### Tuning the formation energy of Ta2O5 (C2/c) by share of Ta replaced by V

The task in this entry is to find the share of Ta replaced by V at which the formation energy of Ta2O5 (C2/c) comes to -2.575 eV/atom, with a tolerance of 0.030 eV/atom. I use PBEsol in the unnamed plane-wave code. I can only run calculations at the following settings: 0, 25, 50, 75 and 100 %.

The run at 0 % comes first and gives -2.886 eV/atom.
The first run used a setting at one end of the available range, and its result was too low. Only the settings on one side of it are left, so I run 50 % next. It gives -2.569 eV/atom.
The result falls inside the tolerance, and I stop the search at this point.
By interpolating between the runs I estimate that exactly -2.575 eV/atom is reached at about 49.1 %.